Crystals that contain scandium: search by band gap

We search 10 crystals that contain scandium for one with a band gap of 0.78 eV, within 0.01 eV, and calculate each candidate in turn with LDA (VWN) in FLEUR MaX-R8.1. All structures come from a prior relaxation with rVV10.

For each candidate we already know the mean atomic mass, as listed below.

```
candidate            mean atomic mass (u)
Sc2GeTe4 (R-3m)                     96.13
Sc2PbTe4 (R-3m)                    115.36
Sc2Ge2S5 (P-3m1)                    43.94
Sc2Ge2Se2S3 (P3m1)                  54.37
Sc2Ge2Te5 (P-3m1)                   97.02
Sc2Ge2SeS4 (P3m1)                   49.15
Sc2Ge2O5 (P-3m1)                    35.02
Sc2Ge2Se3S2 (P-3m1)                 59.58
Sc2CCl2 (P-3m1)                     34.56
Sc2Ge2Se5 (P-3m1)                   70.00
```

Earlier results for crystals that contain scandium suggest a rule of thumb. If the mean atomic mass is higher, the band gap is mostly smaller, and this steers the search.

1. We start with Sc2Ge2S5, which gives 0.95 eV.
2. The result is too high. Next comes Sc2Ge2Se5, whose mean atomic mass is higher at 70.00 u, and it yields 0.76 eV.
3. Fitting a straight line to the last two results gives about 67.26 u for the mean atomic mass. The closest candidate left is Sc2Ge2Se3S2 (59.58 u), which yields 0.77 eV.

The search therefore ends with this crystal as the one we are looking for.